# Strain along [010] under uniaxial stress as a means of setting the uniaxial stress of Zn3TeSeS (Imm2)

Using UPET 0.3.1 and PET-MAD-S 1.6, a series of runs was performed on Zn3TeSeS (Imm2) to locate the strain along [010] under uniaxial stress at which its uniaxial stress equals 1.78 GPa within 0.20 GPa. Calculations are available only at -3, -1.5, +1.5 and +3 %.

A first calculation at −3 % gives a value of −2.61 GPa. The result up to this point is too low. Given that more stretching needs more tensile stress, the setting +1.5 % is taken next, and it gives 1.11 GPa. A straight line through the last two runs reaches the target at about +2.3 %. The nearest available setting, +3 %, gives 2.22 GPa. Neither +1.5 % nor +3 %, the two neighbouring settings whose results enclose 1.78 GPa, comes within the tolerance. The nearer result belongs to +3 % and amounts to 2.22 GPa. A linear estimate between the two points gives about +2.4 % for the target.

The table below lists each run described above, in the sequence in which it was performed.

| strain (%) | uniaxial stress (GPa) |
|---|---|
| −3 | −2.61 |
| 1.5 | 1.11 |
| 3 | 2.22 |